# Screening films that contain beryllium for a chosen electron affinity

The task: among 12 films that contain beryllium, find one with an electron affinity of 2.711 eV, give or take 0.080 eV. Each candidate is calculated separately with PBE, using GPAW 26.7.0.

From earlier calculations we already know the band gap of every candidate:

```
candidate	crystal structure	film	band gap (eV)
LiBeAs(100)	P4/nmm	5.6 Å	0.49
ZnBeSe2(11-20)	P3m1	3.9 Å	3.30
BeCd2Se2S(010)	Imm2	18.4 Å	1.24
ZnBeTeS(11-20)	R3m	3.9 Å	3.12
Zn2BeTeS2(010)	Imm2	7.8 Å	1.54
BePdF6(11-20)	R-3	9.6 Å	0.40
BeTe(11-20)	wurtzite	14.0 Å	2.12
Li3Be5Ag2As5(100)	–	9 Å, Ag at the surface	0.46
Be2Cd2TeS3(11-20)	P3m1	3.9 Å	2.74
MgBe2Pb2S5(100)	C2/m	6.4 Å	0.74
BeGeAsP(11-20)	R3m	7.6 Å	0.35
BeSe(11-20)	wurtzite	3.7 Å	3.76
```

This trend holds for films that contain beryllium in earlier results: a larger band gap mostly comes with a smaller electron affinity. It helps us decide which candidate to try.

Our first calculation is for BeGeAsP(11-20), and it gives an electron affinity of 4.766 eV.

Too high a result points to a larger band gap, and BeTe(11-20), at 2.12 eV, is calculated next, yielding 3.154 eV.

Using a linear estimate through the last two points, we aim for a band gap of about 2.61 eV. That leads us to Be2Cd2TeS3(11-20), with 2.74 eV, and the result is 3.291 eV.

This time the rule of thumb failed: Be2Cd2TeS3(11-20) took us further from the target. The band gap alone does not decide the outcome. Since the result exceeds the target, the next candidate has a larger band gap. This is ZnBeTeS(11-20) (3.12 eV), which gives 2.855 eV.

A linear estimate from the last two results suggests a band gap of roughly 3.25 eV. We take ZnBeSe2(11-20), whose band gap of 3.30 eV is nearest, and get 2.949 eV.

The value for ZnBeSe2(11-20) went the wrong way. This shows that the band gap is only a rough guide. Since the result exceeds the target, the next candidate has a larger band gap. This is BeSe(11-20) (3.76 eV), which gives 2.709 eV.

This crystal meets the target, and we have found it after six runs.